Runs with r2SCAN+rVV10 in the unnamed plane-wave code determine at which shear strain between [110] and [001] the mean nearest-neighbour distance of MnGa4 (Im-3m) comes to 2.3933 Å, within 0.0005 Å. The available settings are limited to 0, +1.5, +3 and +4.5 %.

Starting at +3 % gives 2.3869 Å. Too low, with no direction known from one run. A second run at +1.5 % yields 2.3903 Å. By a straight line through the last two runs, the target lies near +0.2 %. At 0 %, the nearest available setting, the result is 2.3936 Å. This meets the target within the tolerance. The search ends after three runs.